The aim of this part is to find the thickness of a film with (110) faces at which the surface energy of AlCo (CsCl type) reaches 2.123 J/m², to within 0.005 J/m², using PBE calculations in GPAW. Only the settings 4, 8.1, 12.1 and 16.1 Å were available for the runs.

At 8.1 Å, the first calculation gives 2.159 J/m².

This value is higher than the target, and to find out which way to go a second run was made at 12.1 Å, which gives 2.125 J/m².

This meets the target of 2.123 J/m² within the tolerance, which brought the search to an end.